The aim is to find which of 11 crystals that contain germanium has a volume per atom of 13.756 Å³, within 0.500 Å³. The volume per atom is calculated with PBEsol in VASP 6.6.1, one candidate at a time. Each candidate's mean atomic mass is already available, as listed below.

\begin{tabular}{lrr}
\hline
candidate & structure & mean atomic mass (u) \\
\hline
Ge5Sn & R32 & 80.3 \\
Co6Ni2Si3Ge & Pm & 52.3 \\
Ge2SnSe3 & Immm & 83.5 \\
Ti3V3GaGe & R3 & 54.8 \\
SrPd2Ge2 & I4/mmm & 89.1 \\
GeSnC2 & P-4m2 & 53.8 \\
Ni8Si3Ge & Imm2 & 52.2 \\
Ta6GeSn & Pm-3 & 159.6 \\
Ni4Si3Ge & Pmm2 & 49.0 \\
SiGeSb2O & Cc & 72.0 \\
Y2MgGe2 & P4/mbm & 69.5 \\
\hline
\end{tabular}

The choice is guided by earlier results for crystals that contain germanium: where the mean atomic mass is higher, the volume per atom is mostly larger as well.

1. The first candidate is Ni4Si3Ge, with a volume per atom of 11.704 Å³.
2. Too low, so we move to a higher mean atomic mass: Y2MgGe2, with 69.5 u, gives 21.723 Å³.
3. A straight line through the last two results puts the target at a mean atomic mass of about 53.2 u. Of those left, GeSnC2 comes nearest (53.8 u) and gives 13.822 Å³.

This is within tolerance of the target, 13.756 Å³, so this crystal is the one sought. The search took three runs.